We want the volume per atom of Ca3SiO (Imma) to be 20.901 Å³, within 0.020 Å³, and vary the share of Si replaced by Ge to get there. The calculations use PBE+D3(BJ) in CP2K 2026.2. Only the following settings can be run: 0, 25, 50, 75 and 100 %.

The first run, at 25 %, gives 20.726 Å³. Too low. One run alone does not tell which way to move, so a second run follows at 0 %, giving 20.642 Å³. From the last two results, a straight line meets the target at roughly 77 %. The run at 75 %, the closest available, gives 20.890 Å³. This is within the tolerance, so the search stops here.